## Selection from crystals of space group R3m that contain sulfur by band gap

To find which of 12 crystals of space group R3m that contain sulfur reaches a band gap of 1.200 eV within 0.100 eV, the band gap is calculated for one candidate after another with PBE0 in VASP. Geometries were taken from a prior relaxation with r2SCAN.

The table below lists the mean atomic mass already known for each candidate.

| candidate | mean atomic mass (u) |
|---|---|
| CuSiPS | 38.67 |
| Zn4CdS5 | 53.42 |
| Cs2CdSeSO6 | 53.20 |
| Be4CdS5 | 30.88 |
| Zn7Se3S4 | 58.77 |
| CuSiBiS | 83.17 |
| AlCuS2 | 38.66 |
| MgZn4S5 | 44.61 |
| Mg3Pb5SeS7 | 88.27 |
| CuSiAsS | 49.65 |
| CuSiSbS | 61.36 |
| Mg4CdS5 | 36.99 |

The choice follows a trend seen in earlier results for crystals of space group R3m that contain sulfur: where the mean atomic mass is higher, the band gap is mostly smaller.

First calculated: Be4CdS5, at 3.607 eV.

Too high. The next choice is CuSiSbS, whose mean atomic mass is higher at 61.36 u. It yields 1.665 eV.

Since the value is above the target, a candidate with a higher mean atomic mass follows: CuSiBiS, at 83.17 u. Result: 1.429 eV.

This is too high, so the next candidate has a higher mean atomic mass: Mg3Pb5SeS7, with 88.27 u. It gives 1.011 eV.

The search stops here with no match. For the mean atomic mass, the results so far and the search rule give a range of 83.17 u to 88.27 u, which contains no untried candidate. In total, four runs were made, and the closest was Mg3Pb5SeS7 with 1.011 eV.